Using GPAW with RPBE, we look for the strain along [0001] under uniaxial stress at which the band gap of Zn3CdS4 (P3m1) comes to 1.524 eV, to within 0.008 eV. Before the calculations, each structure was relaxed with PBE. Sampling is restricted to 0, +0.8, +1.6 and +2.4 %, with nothing in between.

With +1.6 % as the starting point, the value is 1.578 eV.
One point cannot show which way lowers the value, so a second run is made at +0.8 %: 1.629 eV.
Following a straight line through the last two runs leads to about +2.45 %. At +2.4 %, nearest to that, the result is 1.524 eV.
This falls within the tolerance, so the search for 1.524 eV ends with three runs.